The maximum zone-centre phonon frequency without LO shift of ZrN (NiAs type) is to be brought to 618.39 cm⁻¹, within 2.00 cm⁻¹, by choice of the biaxial strain in the (10-10) plane. Runs at several settings are calculated with PBE in VASP. No settings other than 0, +0.75, +1.5 and +2.25 % are accessible for the runs.

A starting run at +1.5 % yields 586.62 cm⁻¹. The result is too low, and the direction cannot be told from a single run. At +0.75 %, 601.63 cm⁻¹ is then found. The last two runs are joined by a straight line, which meets the target at about -0.09 %. The nearest setting, 0 %, gives 617.16 cm⁻¹. The result lies close enough to the target, and no further runs are needed. In total, three runs were made.